Among 11 crystals that contain copper, which has a Fermi velocity of 1.679 ×10⁵ m/s, within 0.300 ×10⁵ m/s? We calculate the Fermi velocity for one candidate after another with WC in Elk 10.4.9. Before the calculations, each structure was relaxed using r2SCAN.

The table lists the known mean atomic mass of every candidate.

```
candidate	structure	mean atomic mass (u)
CuAuSnBi	P3m1	147.05
CuIrW2	Pmm2	155.86
ZnCu	CsCl type	64.46
ScCuSn	half-Heusler	75.74
YInCu2	Heusler	82.70
Ti2CuMo	P4/mmm	63.81
Cu2O	antifluorite	47.70
ScInCu2	Heusler	71.72
TaCuRhRu	P4mm	112.12
HfInCu2	Heusler	105.10
Ti3Cu	Cu3Au type	51.79
```

Among crystals that contain copper, a higher mean atomic mass mostly goes with a higher Fermi velocity, according to earlier results. The search uses this rule. We begin with Cu2O and obtain 1.102 ×10⁵ m/s. The result is below target, so a higher mean atomic mass is called for. Ti3Cu has 51.79 u and comes out at 1.600 ×10⁵ m/s. This crystal is the one sought, and the search ends.